## Picking one of the crystals of space group I-4 by its bulk modulus

Question: which of 12 crystals of space group I-4 reaches a bulk modulus of 188.5 GPa, within 6.0 GPa? Candidates are taken one by one and calculated with MACE-MPA-0 in MACE 0.3.16. The mean nearest-neighbour distance of each candidate is known from earlier calculations:

```
candidate    mean nearest-neighbour distance (Å)
TaNbAl2O8                                  1.837
SiGeSn2O8                                  1.796
ZrHfSiGeO8                                 1.802
ZrHfSiGeS8                                 2.288
Ca2MgGe2Pb                                 2.989
ZrHfSiGeSe8                                2.467
MgHgGe2As4                                 2.528
ScAl2InN4                                  1.967
HfGe2SnO8                                  1.851
NaCdAgSiS4                                 2.336
NaGa2AgTe4                                 2.736
ZrSiGeSnO8                                 1.799
```

To choose among the candidates, we use what earlier results show for crystals of space group I-4: a larger mean nearest-neighbour distance mostly comes with a lower bulk modulus. First calculated: NaCdAgSiS4, giving 44.9 GPa. Too low, so a smaller mean nearest-neighbour distance is wanted next. SiGeSn2O8, with 1.796 Å, gives 191.2 GPa. The calculation for SiGeSn2O8 gives 191.2 GPa, which meets the target. This took two runs.